**Search among sulfur vacancies for a given defect formation energy**

Target: a defect formation energy of 4.07 eV within 0.09 eV, among 11 sulfur vacancies. Each candidate is calculated in turn with PBE+D3(BJ) in GPAW.

Earlier calculations give the maximum shift of a host atom of each candidate:

```
candidate,crystal structure,defect,max. shift of a host atom (Å)
TiSnSeS3,P3m1,"S vacancy (site 3 of 3), cell of 23 atoms",0.3
Hf2TeSeS2,P3m1,"S vacancy (site 4 of 4), cell of 35 atoms",0.3
Ta2WMoS8,Pmm2,"S vacancy (next to 1 Mo and 2 Ta), cell of 23 atoms",0.1
ZrSnS4,P-3m1,"S vacancy (next to 3 Zr), cell of 23 atoms",0.1
WTeS,P-6m2,"S vacancy, cell of 23 atoms",0.0
SnSeS,P3m1,"S vacancy, cell of 26 atoms",0.8
W3MoS8,Pmm2,"S vacancy (site 1 of 4), cell of 23 atoms",0.1
Ga4Te2SeS,P3m1,"S vacancy, cell of 31 atoms",0.1
TaW3SeS7,P3m1,"S vacancy (site 5 of 7), cell of 35 atoms",0.0
TaWSe2S2,P-6m2,"S vacancy, cell of 23 atoms",0.0
HfTiSn2S8,P3m1,"S vacancy (site 2 of 8), cell of 35 atoms",0.7
```

Among sulfur vacancies, those with a larger maximum shift of a host atom have mostly had a lower defect formation energy in earlier results, which guides the search.

Starting with the S vacancy in Ta2WMoS8: defect formation energy 3.25 eV.

Since the target is undershot, the next candidate is the S vacancy in WTeS, whose maximum shift of a host atom is smaller at 0.0 Å, and it returns 4.08 eV.

Close enough to 4.07 eV, so this is the crystal sought.